Which of the crystals of space group Cm that contain nitrogen has the wanted formation energy

Question: which of 16 crystals of space group Cm that contain nitrogen has a formation energy of -1.5639 eV/atom, within 0.0600 eV/atom? We calculate the formation energy one candidate at a time, using PBE in SIESTA. We already have volumes per atom for all candidates from earlier calculations. They are listed below.

| candidate | volume per atom (Å³) |
|---|---|
| Ga5InN6 | 12.564 |
| Sc2AlGaIn2N6 | 13.921 |
| YScN2 | 13.213 |
| TiNbMo2N4 | 10.329 |
| ZrHf5Al2N2 | 16.993 |
| Ta2NbCN2 | 11.802 |
| AlGa5N6 | 11.672 |
| Hf2Ta3CN4 | 11.400 |
| Hf2Nb3CN4 | 11.464 |
| ZrHf2Ti2N5 | 11.142 |
| Al5In3Sb4P2N2 | 23.848 |
| LuScIn2N4 | 12.963 |
| Al3Ga3P5N | 19.423 |
| ScGa2N3 | 12.849 |
| ZrTi2V2N5 | 9.923 |
| Ta5NbN6 | 11.588 |

In earlier results for crystals of space group Cm that contain nitrogen, candidates whose volume per atom is larger mostly have a formation energy that is higher. We rely on this when choosing. We start with Ta5NbN6. The result is -1.3761 eV/atom. Since the value is too high, we look for a smaller volume per atom. TiNbMo2N4 has 10.329 Å³. It gives -0.9722 eV/atom. TiNbMo2N4 went the wrong way. The volume per atom alone does not decide the outcome. Since the value is too high, we look for a smaller volume per atom. ZrTi2V2N5 has 9.923 Å³. It gives -1.5879 eV/atom. This crystal meets the target of -1.5639 eV/atom within the tolerance. We stop here, after three runs.